Among 11 crystals of space group R-3m, one with a linear thermal expansion coefficient at 300 K of 16.23 ×10⁻⁶/K within 0.40 ×10⁻⁶/K is sought. Candidates are calculated one after the other with PBEsol using VASP. The bulk modulus of each candidate is known from earlier calculations and is listed in the following table.

| candidate | bulk modulus (GPa) |
|---|---|
| HfTaC2 | 301 |
| Sr2BrN | 50 |
| Sc2ZrB6 | 217 |
| NaInO2 | 99 |
| TiTaC2 | 302 |
| BaZn | 24 |
| Ba2CuBrO2 | 46 |
| MgZnO2 | 173 |
| RbLaSe2 | 35 |
| SnP3 | 51 |
| ZrAl2B6 | 202 |

The choice of candidates draws on earlier results for crystals of space group R-3m, which indicate that a higher bulk modulus mostly goes together with a smaller linear thermal expansion coefficient at 300 K. As the first candidate, BaZn is calculated, yielding a linear thermal expansion coefficient at 300 K of 19.94 ×10⁻⁶/K. This value is too high, so a crystal with a higher bulk modulus is considered next: SnP3, whose bulk modulus is 51 GPa. It gives 10.10 ×10⁻⁶/K. Drawing a straight line through the two most recent results, the target corresponds to a bulk modulus of roughly 34 GPa. Among the candidates left, RbLaSe2, with 35 GPa, lies closest, and its calculation gives 16.07 ×10⁻⁶/K. As this value is within the tolerance of the target, the search is concluded, and this crystal is the one sought.